The pressure needed for a given volume per atom of ZrHf2TiO8 (Cm)

The question here is at which pressure the volume per atom of ZrHf2TiO8 (Cm) reaches 12.95 Å³, within 0.03 Å³. Calculations with PBEsol in CP2K answer it. Since the calculations can only be done at 0, 2, 4 and 8 GPa, the question really comes down to which of these settings gets closest.

I started at 0 GPa, which gives 13.21 Å³. The current result is too high, and pressure lowers the volume per atom. Putting those two together, the next setting to try was 4 GPa. It gave 12.94 Å³. This result is within the tolerance, which ends the search.